**Finding the pressure that gives TaNb2AsO10 (Pm) a chosen band gap**

The pressure is varied for TaNb2AsO10 (Pm). The aim is a band gap of 1.915 eV, with a tolerance of 0.020 eV. GPAW 26.7.0 computes each run with HSE06@PBE. All structures had been relaxed with r2SCAN before this step. Only the following settings can be computed: 0, 4, 8, 12 and 16 GPa.

The search begins at 0 GPa. This gives 1.864 eV. An extreme setting was tried first. The value there is too low. Only one direction is left open. Setting 8 GPa is run next. It yields 1.980 eV. From the last two runs, a straight line gives about 3.5 GPa. We take 4 GPa, the nearest setting. It returns 1.910 eV. That lies within the tolerance. The search took three runs.

All runs from the steps above are collected below in the order in which they were made.

```
pressure (GPa),band gap (eV)
0,1.864
8,1.980
4,1.910
```